For MnCO3 (R-3c), the strain along [0001] under uniaxial stress that brings the band gap to 1.96 eV within 0.01 eV was sought through calculations with LDA in SIESTA. Before the present calculations, all structures had been relaxed using r2SCAN. Results can be obtained at -2, -1, 0, +1 and +2 %, and at no other settings.

The first run, at +1 %, gave 2.03 eV.
As the value was too high and the direction of change was not yet known, a second run was made at +2 %. It gave 2.06 eV.
A straight line through the last two runs reaches the target at about -1.3 %. The nearest available setting, -1 %, gave 1.96 eV.
The value agrees with the target of 1.96 eV within the tolerance, and the search was therefore stopped after three runs.